**Choosing among crystals of three elements by their densities**

Which of 16 crystals of three elements has a density of 4.5 g/cm³, within 0.2 g/cm³? The density is calculated with PBE+D3(BJ) in VASP, one candidate at a time. Below, each candidate is listed with its mean atomic mass, which is known beforehand.

| candidate | structure | mean atomic mass (u) |
|---|---|---|
| Mo2TeSe3 | Pmc2_1 | 92.7 |
| Ga8Se7S | P3m1 | 71.4 |
| Bi4Se5S | Pm | 126.3 |
| Bi7AsSe4 | P3m1 | 154.5 |
| LiInO2 | P4/nmm | 38.4 |
| AgAsO2 | P4mm | 53.7 |
| Sb4Te3Se3 | Pmn2_1 | 110.7 |
| VSbF8 | C2/m | 32.5 |
| ZnIn2S4 | R3m | 60.5 |
| SnTeSe | P-6m2 | 108.4 |
| Bi5SbS6 | P3m1 | 113.3 |
| TaNbCl8 | C2 | 55.7 |
| NbW3Se8 | Imm2 | 106.3 |
| HgSnSe2 | P-6m2 | 119.3 |
| Sn5SeS9 | Cm | 64.1 |
| Sn5Se8S2 | P-3m1 | 86.0 |

Earlier results for crystals of three elements show that those with a higher mean atomic mass mostly have a higher density. This guides the choice.

First, TaNbCl8 is calculated. The result is 3.8 g/cm³. The value falls short of the target, which points to a crystal with a higher mean atomic mass. Ga8Se7S has 71.4 u, and its calculation gives 4.9 g/cm³. A linear estimate based on the last two results points to a mean atomic mass of about 65.7 u. We take Sn5SeS9, whose mean atomic mass of 64.1 u is closest among those left, and get 4.7 g/cm³. This crystal meets the target of 4.5 g/cm³ within the tolerance, so it is the one we wanted.